The aim is to find the thickness of a film with (001) faces at which the minimum direct gap of MgO (rock salt) reaches 3.937 eV, to within 0.009 eV. The minimum direct gap is calculated with PBEsol in CP2K. Each structure had first been relaxed with LDA. Calculations are available only at the following settings: 6.2, 8.3, 10.4 and 12.5 Å.

The first run, at 10.4 Å, gives 3.908 eV. That falls short of the target, but one point alone does not indicate which way to go. A second run at 12.5 Å gives 3.937 eV. This value is acceptable, being within the tolerance, and the search concludes with two runs in all.